## Finding the pressure that sets the band gap of NbCl3O (P4_2/mnm)

The question is at which pressure the band gap of NbCl3O (P4_2/mnm) reaches 3.89 eV, within 0.01 eV. Calculations with HSE06@PBE in GPAW answer it. The structures used here come from an earlier relaxation with r2SCAN+D3(BJ). Runs are available only at 0, 1.5, 3 and 4.5 GPa.

Run one is at 0 GPa and gives 4.02 eV. The starting setting was the most extreme one available. Its value exceeded the target. Settings on the far side do not exist, so the search moved the other way. With 3 GPa, the value is 3.89 eV. No further runs are needed. The tolerance is met.